Among 10 crystals of space group P3m1, the goal is a minimum direct gap of 2.512 eV, within 0.100 eV. Candidates are calculated individually with PW91 using VASP 6.6.1. Here is the formation energy for each candidate, taken from earlier calculations:

| candidate | formation energy (eV/atom) |
|---|---|
| BaGeCO | −0.609 |
| Mg2Zn4Se5S | −0.909 |
| ZrHfSiO6 | −2.864 |
| Zn3TeSeS | −0.624 |
| Mg2Zn2SeS3 | −1.109 |
| Mg3SeS2 | −1.402 |
| ZrHfTiO6 | −3.289 |
| LaScO3 | −3.438 |
| Zn6Te2Se3S | −0.619 |
| LaYO3 | −3.561 |

Among crystals of space group P3m1, the earlier results show a trend: a higher formation energy mostly comes with a smaller minimum direct gap. This tells us where to look. I started with Mg2Zn2SeS3, whose minimum direct gap comes out as 1.858 eV. That is too low, so the next candidate should have a lower formation energy: ZrHfSiO6, with −2.864 eV/atom. It gives 2.454 eV. With this result the crystal counts as a match for 2.512 eV, and no further candidates need to be checked.